The aim is to identify, among 8 point defects in crystals that contain aluminium, one whose maximum gap near the Fermi level equals 1.713 eV within 0.060 eV. Each candidate is calculated separately in VASP 6.6.1 using r2SCAN. The table below shows the distance to the site's neighbours of each candidate, as obtained in earlier calculations.

| candidate | crystal structure | defect | mean distance to neighbours (Å) |
|---|---|---|---|
| Al2CdS4 | I-4 | Zn-doped, cell of 35 atoms | 2.324 |
| Ga3AlAs4 | Pmm2 | Si-doped, cell of 32 atoms | 2.402 |
| Al2BAs3 | P3m1 | Si-doped, cell of 36 atoms | 2.530 |
| AlIn3O6 | R3 | Hg-doped, cell of 40 atoms | 2.333 |
| Al2GaInSb4 | Cm | Pb-doped, cell of 32 atoms | 2.945 |
| ScAl2Ga3N6 | Cm | 8.33% C | 2.030 |
| InAlN2 | P3m1 | Mg-doped, cell of 36 atoms | 2.121 |
| Al2AsP | P3m1 | C-doped, cell of 48 atoms | 2.034 |

Earlier results for point defects in crystals that contain aluminium show that those with a larger distance to the site's neighbours mostly have a smaller maximum gap near the Fermi level. This trend guides the choice of the next candidate.

1. Calculated first, Hg-doped AlIn3O6 gives a maximum gap near the Fermi level of 1.833 eV.
2. With the value too high, Si-doped Al2BAs3 is chosen next for its larger distance to the site's neighbours of 2.530 Å. The calculation returns 0.239 eV.
3. This lies below the target. With its smaller distance to the site's neighbours of 2.402 Å, Si-doped Ga3AlAs4 is calculated next and gives 1.229 eV.

After three runs, the search is closed without a result. The rule used to select candidates, taken together with the values already computed, places the required distance to the site's neighbours between 2.333 Å and 2.402 Å. No untried candidate lies in this range. Of the crystals examined, Hg-doped AlIn3O6 came nearest, with 1.833 eV.